For AlGa3As2P2 (Cm), the pressure giving a volume per atom of 20.70 Å³ within 0.04 Å³ is searched for, using PBEsol as implemented in VASP. The settings considered here are restricted to 0, 1, 2 and 3 GPa.

An initial run is made at 1 GPa and results in 21.17 Å³.

It is known that pressure lowers the volume per atom. With the current value too high, the calculation was therefore repeated at 3 GPa, which yielded 20.68 Å³. The target is thus reached within the tolerance, and the search was completed after two runs.